This section searches for the pressure that gives ZnCu (CsCl type) a shortest interatomic distance of 2.279 Å, within 0.020 Å, using PBE in the unnamed plane-wave code. The workflow can run calculations only at -2, -1, 0, 3, 7, 15, 30, 50, 75 and 100 GPa.

The first run, at 0 GPa, gives 2.567 Å. So far the result is too high, and pressure usually brings the atoms closer together. The search therefore moves to 15 GPa, on the side that corrects this, and obtains 2.481 Å. The linear estimate from the last two runs is about 50.2 GPa, so the next run is at 50 GPa, the nearest available setting. It gives 2.369 Å. Drawing a straight line through the last two results, we expect the target near 78.1 GPa. We run the closest available setting, 75 GPa, and get 2.318 Å. From a straight line through the last two points, the target should lie near 94.1 GPa. The nearest setting we can use is 100 GPa, and it gives 2.278 Å. The result is within the tolerance, which ends the search.

For reference, all of the runs are collected here in the order they were carried out.

\begin{tabular}{lr}
\hline
pressure (GPa) & shortest distance (Å) \\
\hline
0 & 2.567 \\
15 & 2.481 \\
50 & 2.369 \\
75 & 2.318 \\
100 & 2.278 \\
\hline
\end{tabular}